**How the pressure changes the minimum direct gap of YAlO3 (R32)**

Our task concerns YAlO3 (R32). We look for the pressure at which its minimum direct gap is 4.17 eV, within 0.01 eV. The calculations use PBE and run in SIESTA. Only the following settings can be chosen for a run: 0, 2, 4, 6 and 8 GPa.

We begin at 0 GPa. The first run gives 4.11 eV. A result that is too low at the outermost setting leaves only one direction open. The subsequent run therefore used 2 GPa, for which the value was 4.14 eV. Draw a straight line through the last two runs. It reaches the target at about 4.0 GPa. The nearest available setting is 4 GPa, which gives 4.17 eV. The result is close enough to the target of 4.17 eV. We can stop the search now.